### Finding the pressure that gives KSn2Cl5 (I4/mcm) a chosen minimum direct gap

Using HSE06 in the unnamed plane-wave code, we look for the pressure at which KSn2Cl5 (I4/mcm) has a minimum direct gap of 3.886 eV, give or take 0.010 eV. Before these calculations, the structures had been relaxed with PBE. Calculations are available only at the following settings: 0, 1, 2 and 4 GPa.

The search begins with a run at 0 GPa, which gives 3.987 eV. With the first result too high and the first setting already at the edge of the range, there is only one direction left to search. Running 1 GPa next gives 3.932 eV.

The linear estimate from the last two runs is about 1.8 GPa, so the next run is at 2 GPa, the nearest available setting. It gives 3.884 eV. Since this is close enough to 3.886 eV, within the tolerance, no further runs are needed. The search took three runs in total.